Which of 12 films that contain tellurium has a work function of 5.0 eV, within 0.1 eV? The work function is calculated with PBEsol in GPAW 26.7.0, one candidate at a time.

Earlier calculations give the following values of mean nearest-neighbour distance for the candidates.

```json
[
  {"candidate": "GaSnTe2(110)", "crystal structure": "P4/mmm", "film": "6.1 Å", "mean nearest-neighbour distance (Å)": 2.873},
  {"candidate": "Fe3Te4Se2(010)", "crystal structure": "–", "film": "9 Å, Se at the surface", "mean nearest-neighbour distance (Å)": 2.433},
  {"candidate": "ZnCrTe2(11-20)", "crystal structure": "R-3m", "film": "7.9 Å", "mean nearest-neighbour distance (Å)": 2.675},
  {"candidate": "CuTe(110)", "crystal structure": "rock salt", "film": "5.7 Å", "mean nearest-neighbour distance (Å)": 2.627},
  {"candidate": "ZrWTe8(110)", "crystal structure": "P422", "film": "13.7 Å", "mean nearest-neighbour distance (Å)": 2.803},
  {"candidate": "PbTe(110)", "crystal structure": "rock salt", "film": "6.9 Å", "mean nearest-neighbour distance (Å)": 3.134},
  {"candidate": "In2SnPbTe4(110)", "crystal structure": "–", "film": "13 Å, Sn at the surface", "mean nearest-neighbour distance (Å)": 3.026},
  {"candidate": "Mn3Sn2Te5(110)", "crystal structure": "–", "film": "10 Å, Sn at the surface", "mean nearest-neighbour distance (Å)": 2.770},
  {"candidate": "CuTe2I(100)", "crystal structure": "P2_1/c", "film": "7.9 Å", "mean nearest-neighbour distance (Å)": 2.525},
  {"candidate": "MnNiTe2(10-10)", "crystal structure": "P-3m1", "film": "6.9 Å", "mean nearest-neighbour distance (Å)": 2.586},
  {"candidate": "InPbTe2(110)", "crystal structure": "P4/mmm", "film": "9.5 Å", "mean nearest-neighbour distance (Å)": 3.085},
  {"candidate": "ZnCuTe2(11-20)", "crystal structure": "P3m1", "film": "6.2 Å", "mean nearest-neighbour distance (Å)": 2.516}
]
```

For films that contain tellurium, earlier results suggest that a larger mean nearest-neighbour distance usually comes with a smaller work function, so the choice follows that trend.

We start with ZrWTe8(110), which gives 4.1 eV.

A candidate with a smaller mean nearest-neighbour distance should bring the value up. The next one is Fe3Te4Se2(010), whose mean nearest-neighbour distance is 2.433 Å, and it gives 4.9 eV.

Since this value is within the tolerance of the target, the crystal is the one sought, found after two runs.